The minimum optical phonon frequency of FeNi (P4/mmm) depends on the pressure. The aim is a value of 222 cm⁻¹, within 1 cm⁻¹. The runs use PBEsol in VASP 6.6.1. Calculations are available only at 0, 1.5, 3 and 6 GPa.

The first run is at 0 GPa. It gives 213 cm⁻¹.

A value that is too low came from the first run. That run used a setting at the end of the range. The remaining candidates all lie on one side. 3 GPa comes next. The result is 217 cm⁻¹.

The straight line through the last two points gives 6.8 GPa. The nearest possible setting is 6 GPa. There the value is 222 cm⁻¹.

The target of 222 cm⁻¹ is reached within the tolerance. The search ends after three runs.